We search for the thickness of a film with (110) faces that brings the density of states near the Fermi level of AlIr (CsCl type) to 0.74 states/eV per atom, within 0.02 states/eV per atom, using PBE calculations in FLEUR. Before the calculations, each structure was relaxed with PBEsol. Only the settings 4.2, 6.3, 8.5 and 10.6 Å are accessible to the calculations.

Starting at 6.3 Å, the result is 0.50 states/eV per atom. This is too low, and one run does not show which way to go. A second run at 4.2 Å gives 0.74 states/eV per atom. This satisfies the target within tolerance, and the search ends.